Using PBE as run in CP2K, calculations are performed for Ti2CdSi (Pmmm) at several values of the shear strain between [010] and [100] until its mean nearest-neighbour distance lies within 0.001 Å of 2.729 Å. Runs can be carried out only at 0, +1.8, +3.6 and +5.4 %, so the answer has to be found among these settings.

The search begins at 0 %, where the result is 2.751 Å. With the first run at an extreme setting and its value too high, all remaining choices lay on one side. Of these, +3.6 % was taken next. Its result was 2.737 Å. Drawing a straight line through the last two runs places the target near +5.7 %. The closest setting that can be used is +5.4 %, and there the result is 2.728 Å. With this result the target of 2.729 Å is met within the tolerance, and the search ends.